Here is the question. Which of these 11 crystals of space group R3m that contain nitrogen has a lattice parameter a of 3.569 Å, within 0.040 Å? We calculate the lattice parameter a one candidate at a time, with optB88-vdW in CP2K 2026.2.

One thing is known in advance: the mean atomic mass. This table gives it for each candidate.

| candidate | mean atomic mass (u) |
|---|---|
| AlBN2 | 16 |
| Al3In2As3N2 | 56 |
| Al2PN | 25 |
| Ga2PN | 46 |
| B2PN | 17 |
| TaNbCN | 75 |
| AlGa4N5 | 38 |
| In2PN | 69 |
| ZnSiN2 | 30 |
| ZnGeN2 | 42 |
| AlB4N5 | 14 |

Among crystals of space group R3m that contain nitrogen, earlier results link the two properties. A higher mean atomic mass mostly comes with a larger lattice parameter a. That guides the next choice.

Take Al3In2As3N2 first. It gives 3.826 Å.

The result is too high, so the next mean atomic mass should be lower. ZnGeN2 has 42 u. It gives 3.237 Å.

Fit a line through the two latest results. It suggests a mean atomic mass of roughly 50 u. Among the rest, Ga2PN is closest with 46 u. That gives 3.575 Å.

This meets 3.569 Å within the tolerance. So the search has found its crystal.